Using PET-MAD-S 1.6 in UPET, I vary the biaxial strain in the (001) plane until the in-plane stress of Hf3Ta2NbC6 (C2/m) is 4.0 GPa to within 0.9 GPa. I can only run the calculations at -2, -1, +1 and +2 %.

The first run, at +2 %, gives 8.6 GPa.

Result is too high. From physics, more stretching needs more tensile stress. Next I ran +1 %, and it gave 4.4 GPa. Close enough to 4.0 GPa. Search done.